**Search for the thickness of a film with (101) faces that gives TiAl (P4/mmm) a target mean nearest-neighbour distance**

The thickness of a film with (101) faces is to be found at which TiAl (P4/mmm) has a mean nearest-neighbour distance of 2.7732 Å, within 0.0010 Å. Calculations are done with r2SCAN in GPAW. Runs can be performed at the following settings only: 4.6, 6.9, 9.2 and 11.5 Å.

First, 4.6 Å is tried, giving 2.7592 Å. The result from the first run, made at one end of the settings, is too low. The search is thus confined to one side, and 6.9 Å follows. The value obtained is 2.7660 Å. Not far enough yet. Continuing in the same direction, the run at 9.2 Å gives 2.7731 Å. The target is reached within the tolerance, and the search is stopped.

A summary of every run is given below, in the order of execution.

```
thickness (Å),mean nearest-neighbour distance (Å)
4.6,2.7592
6.9,2.7660
9.2,2.7731
```